Among 11 crystals that contain gallium, the search is for a crystal with a bulk modulus of 62 GPa, within 5 GPa, and the candidates are taken one by one and calculated with PET-OMat-S using UPET.

For each of the candidates, the formation energy is known from previous calculations, as summarised in the table that follows.

```
candidate,structure,formation energy (eV/atom)
Y2Ga9InN12,P1,-0.5617
GaIn4Sb2P3,Imm2,-0.1559
GaFe3,Fm-3m,-0.0844
ScGa2InB4N8,C2,-0.6507
GaIn3SbAs3,R3m,-0.2159
Al3Ga3CoNiPt2,Pm,-0.6042
Al6GaSb2As5,R3m,-0.3371
Al2Ga3In5As10,Pm,-0.2926
Al3Ga5C6,Pm,0.2787
Sc3GaInN5,Cm,-1.0926
TiGa2InSb4,Pmm2,-0.0175
```

Among crystals that contain gallium, a higher formation energy has mostly gone together with a lower bulk modulus in earlier results, which provides a guide for the search.

The search begins with Al3Ga3CoNiPt2, whose bulk modulus comes out as 132 GPa. The result lies above the target, so the next candidate should have a higher formation energy. This is GaIn3SbAs3, whose formation energy is -0.2159 eV/atom, and it yields 47 GPa. A straight line through the last two results puts the target at a formation energy of about -0.2844 eV/atom. Among the remaining candidates, Al2Ga3In5As10 comes nearest, with -0.2926 eV/atom, and it gives 55 GPa. The result lies below the target, so the next candidate should have a lower formation energy. This is Al6GaSb2As5, whose formation energy is -0.3371 eV/atom, and it yields 59 GPa. This crystal thus meets the target of 62 GPa, which concludes the search.